# Finding the pressure that gives CdSe (zinc blende) a chosen mean nearest-neighbour distance

For CdSe (zinc blende), the question is at which pressure the mean nearest-neighbour distance reaches 2.62 Å, within 0.01 Å. Calculations with PET-OMat-S in UPET answer it one run at a time. Only the following settings can be computed: 0, 1.5, 3 and 4.5 GPa.

Starting at 3 GPa, the calculation returns 2.64 Å.

It is known that pressure usually brings the atoms closer together. Because the result obtained so far is too high, the next run uses 4.5 GPa, and it yields 2.61 Å.

That result lies within the tolerance, and the search ends here, after two runs.

If we interpolate between the runs, the setting for exactly 2.62 Å comes out at about 4.00 GPa.